The mean nearest-neighbour distance of AlFeCo2 (Heusler) is to be brought to 2.466 Å, within 0.001 Å, by choosing the biaxial strain in the (001) plane. Calculations use SevenNet-0 in SevenNet 0.13.0. Only the settings -3, -2, -1 and 0 % are available for calculation.

At 0 %, the first run yields 2.470 Å. The last result was too high. The relevant physical fact is that stretching a crystal usually moves its atoms apart. Accordingly, -2 % was chosen next. This run gave 2.462 Å.

A straight line through the last two runs reaches the target at about -1.0 %. The nearest available setting is -1 %, which gives 2.466 Å. This is within the tolerance. The search is complete.

The table below summarizes the runs described above in their original sequence.

| strain (%) | mean nearest-neighbour distance (Å) |
|---|---|
| 0 | 2.470 |
| -2 | 2.462 |
| -1 | 2.466 |